### Worked exercise: screening crystals that contain oxygen for a given band gap

The target was a band gap of 1.63 eV, with a tolerance of 0.07 eV, and the candidates were 9 crystals that contain oxygen. Each run used PBE+SOC in VASP and covered a single candidate.

Before any runs were made, the mean atomic mass of every candidate was available, and the table listed it.

```
candidate                  mean atomic mass (u)
CaTiO3 (cubic perovskite)                    27
BaSnO3 (cubic perovskite)                    61
Cu2O (Pn-3m)                                 48
In2O (Pn-3m)                                 82
BaTiO3 (cubic perovskite)                    47
PbTiO3 (cubic perovskite)                    61
SrTiO3 (cubic perovskite)                    37
SnO2 (fluorite)                              50
ZrO2 (fluorite)                              41
```

Among crystals that contain oxygen, earlier results showed that the band gap was mostly smaller where the mean atomic mass was higher. The search followed this trend.

1. The first candidate was CaTiO3, whose band gap came out as 1.82 eV.
2. Since the last result was too high, a candidate with a higher mean atomic mass was taken. For SrTiO3 (37 u), 1.76 eV was obtained.
3. Being too high, the result led to the choice of BaTiO3, a crystal with a higher mean atomic mass of 47 u, which yielded 1.65 eV.

The value was close enough to 1.63 eV, and the search stopped with this crystal.